This section records a search among 10 crystals of four elements for one with a minimum direct gap of 0.59 eV, with a tolerance of 0.10 eV. Candidates are calculated one after another with r2SCAN+D3(BJ) using GPAW. All crystal structures were relaxed beforehand with PBEsol.

Known values of mean atomic mass for the candidates are as follows.

| candidate | structure | mean atomic mass (u) |
|---|---|---|
| In2SiGeO7 | Cm | 40.2 |
| Cd3Hg3Se5S | P3m1 | 113.8 |
| Al2Ga2AsP3 | Fmm2 | 45.2 |
| RbLaSn2O6 | P4/mmm | 55.8 |
| GaInAsP | Pmn2_1 | 72.6 |
| AlGaIn2O6 | P-6m2 | 42.2 |
| LiZnAlF6 | P312 | 23.7 |
| Cu2ZnSnS4 | I-42m | 54.9 |
| MgZnHgS3 | P3m1 | 64.4 |
| Na2Li2SeO | R-3m | 25.8 |

Previous work on crystals of four elements shows that a higher mean atomic mass usually goes with a smaller minimum direct gap. Within crystals of four elements, this serves as a guide when choosing which candidate to calculate. The first candidate is RbLaSn2O6, with a minimum direct gap of 2.61 eV. Since the result exceeds the target, GaInAsP is chosen next for its higher mean atomic mass of 72.6 u. Its value is 1.03 eV. The result is above the target, which points to a crystal with a higher mean atomic mass. Cd3Hg3Se5S, whose mean atomic mass is 113.8 u, gives 0.17 eV. The search was closed after three runs without a match. On the results so far and the rule guiding the search, the crystal sought should have a mean atomic mass between 72.6 u and 113.8 u, yet none of the untried candidates falls within that interval. The closest value found was that of Cd3Hg3Se5S, at 0.17 eV.